Which of 11 selenium vacancies has a defect formation energy of 1.69 eV, within 0.07 eV? We calculate the defect formation energy with rev-vdW-DF2 in VASP 6.6.1, one candidate at a time. Earlier calculations give the maximum shift of a host atom of each candidate, listed in the table below.

| candidate | crystal structure | defect | max. shift of a host atom (Å) |
|---|---|---|---|
| TaW2MoSe8 | Pmm2 | Se vacancy (site 3 of 4), cell of 23 atoms | 0.169 |
| NbSe2 | P6_3/mmc | Se vacancy, cell of 23 atoms | 0.427 |
| MoTeSe | P6_3mc | Se vacancy, cell of 23 atoms | 0.057 |
| Pt2SnSe6 | P-3m1 | Se vacancy (site 1 of 3), cell of 35 atoms | 0.129 |
| Mo2Te2SeS | P3m1 | Se vacancy (site 1 of 2), cell of 35 atoms | 0.107 |
| Mo2Te3Se | P3m1 | Se vacancy, cell of 23 atoms | 0.036 |
| GeBiSbSe4 | R3m | Se vacancy (next to 3 Bi and 3 Ge), cell of 27 atoms | 0.165 |
| WTeSe | P-3m1 | Se vacancy, cell of 23 atoms | 0.136 |
| W2TeSe3 | P3m1 | Se vacancy (site 3 of 6), cell of 35 atoms | 0.076 |
| PtTeSe | P-3m1 | Se vacancy, cell of 23 atoms | 0.210 |
| WMoSe2S2 | P-6m2 | Se vacancy, cell of 23 atoms | 0.064 |

For selenium vacancies, a larger maximum shift of a host atom mostly goes with a lower defect formation energy, according to earlier results. This helps us decide which candidate to try. Our first run is for the Se vacancy in TaW2MoSe8, which gives 2.63 eV. The result is above the target. We therefore pick a crystal with a larger maximum shift of a host atom, the Se vacancy in PtTeSe (0.210 Å), and get 1.72 eV. The result is within the tolerance, and this crystal is the one the search was after.